We want the strain along [0001] under uniaxial stress at which GaIn2AsN2 (P3m1) has a volume per atom of 18.266 Å³, with a tolerance of 0.020 Å³. Each run is a PBE+D3 calculation in CP2K 2026.2. The available settings are -2, -1, +1 and +2 %. Values between them cannot be run.

At -1 %, the first run gives 18.117 Å³. The next run uses +1 % and gives 18.279 Å³. This choice follows from two facts: the value so far is too low, and stretching a crystal usually gives it more volume. This lies within the tolerance around the target, and the search is complete after two runs.